Problem: find a crystal among 12 films that contain aluminium with an ionisation energy of 5.48 eV, within 0.04 eV. Method: calculate the ionisation energy with HSE06@PBE in GPAW, candidate by candidate. All crystal structures had first been relaxed with PBEsol, and the calculations start from these. The table below lists the band gap of every candidate, taken from earlier calculations.

```
candidate            crystal structure                    film  band gap (eV)
Al2GaAs3(11-20)                   P3m1                   4.0 Å          2.468
AlGa3In2N6(10-10)                 P31m                   4.9 Å          1.854
AlGaIn3P5(010)                      Cm                   4.0 Å          2.550
Al3SbAs2(11-20)                   P3m1                   4.1 Å          2.400
GaAlP2(11-20)                     P3m1                   5.8 Å          1.839
AlGa4As4P(010)                      Cm                   6.0 Å          0.864
Al3In2AsP4(100)                   Imm2                   8.0 Å          2.055
InAlSb2(11-20)                    P3m1                   4.5 Å          1.988
AlGa2P2N(100)                     Imm2                   7.2 Å          1.292
Al5Ga3In2N10(11-20)                  –  8 Å, In at the surface          2.461
Ga3AlN4(010)                        Cm                   7.9 Å          3.222
Y3Al3S2O7(11-20)                     –   8 Å, S at the surface          4.437
```

In films that contain aluminium, as earlier results show, the ionisation energy is mostly higher where the band gap is larger. This points to which candidate to take.

We begin with AlGaIn3P5(010). Its ionisation energy comes out as 5.98 eV. This is too high, so the next candidate should have a smaller band gap: InAlSb2(11-20), with 1.988 eV. It gives 5.48 eV. The search is therefore complete after two runs, and this crystal is the answer.